This section records a search for the strain along [110] under uniaxial stress at which the band gap of BaSr2Sn3O9 (P4/mmm) equals 2.672 eV to within 0.010 eV. All runs used HSE06@PBE in GPAW 26.7.0. The crystal structures come from an earlier relaxation with r2SCAN. My runs can be set up at 0, +0.8, +1.6 and +2.4 % and nowhere else.

My first run was at 0 %, and the result is 2.876 eV.

The first run was at an extreme setting and gave a value that was too high. Only settings on one side of it remain, so I continued with +0.8 %, which gives 2.818 eV.

A straight line through the last two runs reaches the target at about +2.81 %. The nearest setting available is +2.4 %, which gives 2.677 eV.

The result meets the target of 2.672 eV within the tolerance, so the search ends after three runs.